Target: a volume per atom of 13.158 Å³ for V6PtSi (Pm-3), within 0.020 Å³. The setting varied is biaxial strain in the (001) plane, and each run uses PET-OMat-S in UPET. Calculations are restricted to -2.25, -1.5, -0.75 and 0 %, with no values in between.

The first run, at -0.75 %, gives 13.284 Å³. Because stretching a crystal usually gives it more volume, a value that is too high points towards -2.25 %. That setting yields 13.017 Å³.

From the last two runs, a linear estimate places the target at roughly -1.46 %. The run at -1.5 %, the nearest setting, yields 13.147 Å³. That is close enough to 13.158 Å³, and the search finishes here.